I look among 11 crystals of space group Imm2 for one with a Debye temperature of 605.03 K, within 20.00 K. Each candidate is calculated separately with PET-MAD-S 1.6 in UPET 0.3.1.

The table below lists the volume per atom of each candidate, taken from earlier calculations.

```
candidate,volume per atom (Å³)
Mg3Te2Se,31.08
Al3Ga2P4N,18.14
Al2Ga2InAs5,23.92
ScAlGaN3,9.68
MgZn2SeS2,21.62
CdHg4Se4S,28.86
In3AsP2,26.59
Ga3Sb2As,26.75
Ga3In2Sb5,31.26
Al2GaIn5Sb8,32.77
TiMoN2,9.81
```

To pick candidates, I rely on what earlier results show for crystals of space group Imm2: those with a larger volume per atom mostly have a lower Debye temperature.

My first calculation is for MgZn2SeS2, which gives 320.51 K.

Since the value is too low, I move to TiMoN2, whose volume per atom is smaller at 9.81 Å³. The result is 813.81 K.

Too high. The next candidate should have a larger volume per atom, so I pick Al3Ga2P4N (18.14 Å³), which gives 527.59 K.

At this point I have to report that the search found nothing. From the rule I followed and the results collected, the volume per atom of the wanted crystal should lie between 9.81 Å³ and 18.14 Å³. No candidate still on my list has a volume per atom in that range. For comparison, the closest result was Al3Ga2P4N's, 527.59 K.